Which of 12 crystals that contain carbon has a Drude plasma energy of 3.754 eV, within 0.100 eV? To answer this, we calculate the Drude plasma energy of one candidate after another with r2SCAN in the unnamed code. We begin from the values of volume per atom found in earlier calculations, which are given for each candidate in the table.

```
candidate  structure  volume per atom (Å³)
TaWC2           Imm2                  10.9
TaNbC2        P4/mmm                  11.2
Ti2AlC          R-3m                  13.9
Nb2VC3         P-3m1                  10.5
ZrNb2CN2      I4/mmm                  11.4
TaMoC2         P-6m2                  10.9
VWCS             R3m                  12.3
Ta2SiC          Pmm2                  14.4
VWC2           P-4m2                  12.1
NbAlC            R3m                  12.6
HfMoC           P3m1                  14.1
ZrVC2          P-6m2                  13.0
```

For crystals that contain carbon, earlier results indicate that the Drude plasma energy is mostly lower where the volume per atom is larger. The choice of candidate is guided accordingly. The first calculation, for HfMoC, yields a Drude plasma energy of 1.811 eV. This is too low, so a crystal with a smaller volume per atom is taken next: NbAlC, with a volume per atom of 12.6 Å³. It gives 3.771 eV. This crystal is therefore the one sought, and the search ends here.